## Search over biaxial strain in the (100) plane for a target volume per atom of Mg6ZnCdSe8 (Cmmm)

Using VASP 6.6.1 with LDA, I looked for the biaxial strain in the (100) plane at which the volume per atom of Mg6ZnCdSe8 (Cmmm) came to 19.919 Å³, allowing a deviation of 0.030 Å³. The set of settings open to calculation was -1, -0.5, 0, +0.5 and +1 %, and nothing else.

The first run, at 0 %, gave 19.714 Å³. With the result too low, I used the fact that stretching a crystal usually gives it more volume to pick the side of the next step. +0.5 % gave 19.846 Å³. A linear estimate from the previous two points gave about +0.78 %. I ran the nearest available setting, +1 %, which gave 19.984 Å³. Neither +0.5 % nor +1 % gave a result within the tolerance, although these two neighbouring settings straddled 19.919 Å³. Interpolating linearly between them gave about +0.76 %. Of the two, +1 % came closest with 19.984 Å³.